The aim is to establish, by PET-OMAD-S calculations in UPET 0.3.1, the share of Ti replaced by Hf at which the Debye temperature of TiB2 (P6/mmm) equals 1191.79 K to within 30.00 K. The settings that can be calculated are 0, 25, 50, 75 and 100 %. Values in between cannot be run.

At 25 % the result is 949.11 K. The value is below the target. With only one point the direction is unknown, so we tried 75 %, which gives 720.56 K. Wrong direction: the next run was therefore at 0 %, on the opposite side, and gives 1180.45 K. That is close enough to the target, and the search stops at this point.